# The maximum zone-centre phonon frequency without LO shift of NbS2 (single layer) as a function of biaxial strain in its plane

We seek the biaxial strain in its plane for which the calculated maximum zone-centre phonon frequency without LO shift of NbS2 (single layer) equals 371.98 cm⁻¹ within 0.90 cm⁻¹. All runs use PBEsol in VASP. Only the settings 0, +1, +2 and +3 % can be computed.

A first calculation at 0 % gives 389.68 cm⁻¹. An extreme setting was used first, and the value it produced is above the target. Because no setting lies further out, the search proceeds inward to +2 %, which gives 374.85 cm⁻¹. The last step went in the right direction but not far enough. The next run is at +3 %, further on, and gives 372.09 cm⁻¹. Since this value is within the tolerance, no further run is needed. In total, the search took three runs.

The table that follows summarizes every run above, ordered as performed.

```
strain (%)  max. phonon at Γ, no LO shift (cm⁻¹)
0                                         389.68
2                                         374.85
3                                         372.09
```